Calculations with HSE06@PBE in GPAW 26.7.0 determine the biaxial strain in the (010) plane at which the minimum direct gap of AlGa2InP4 (Pm) comes to 1.717 eV, within 0.010 eV. Structures had been relaxed with PBE before these calculations. The choice of setting is restricted to 0, +0.5, +1 and +1.5 %.

First run: +1.5 %, with 1.647 eV. With the first run at an extreme setting giving too low a value, the search can continue on one side only. It continues with +0.5 %, which gives 1.785 eV. The last two runs, joined by a straight line, reach the target at about +0.99 %. The run at +1 %, the nearest setting, yields 1.719 eV. The target 1.717 eV is met within the tolerance, which ends the search after three runs.